**Finding the biaxial strain in the (0001) plane that gives SrCa2As2 (P-3m1) a chosen strain normal to the plane**

The aim here is to find the biaxial strain in the (0001) plane at which the strain normal to the plane of SrCa2As2 (P-3m1) reaches 1.439 %, to within 0.200 %. This was done with calculations using mBEEF in VASP. In practice, runs were possible at the following settings and no others: -2.4, -1.2, +1.2 and +2.4 %.

A first run was made at +2.4 %, and the result is −1.965 %. It is known that a crystal that is stretched in a plane usually gets thinner across it. As the result up to this point was too low, this pointed towards +1.2 %, which gave −1.008 %. A straight line through the last two runs reaches the target at about −1.9 %. The nearest available setting is −2.4 %, which gives 2.664 %. A linear estimate from the last two runs puts the target at roughly −1.2 %, so the next run was at −1.2 %, the closest setting available. It gives 1.453 %. The result is within the tolerance of the target, so the search finished after four runs.

The runs are set out below in the order they were done.

```
strain (%)	normal strain (%)
2.4	-1.965
1.2	-1.008
-2.4	2.664
-1.2	1.453
```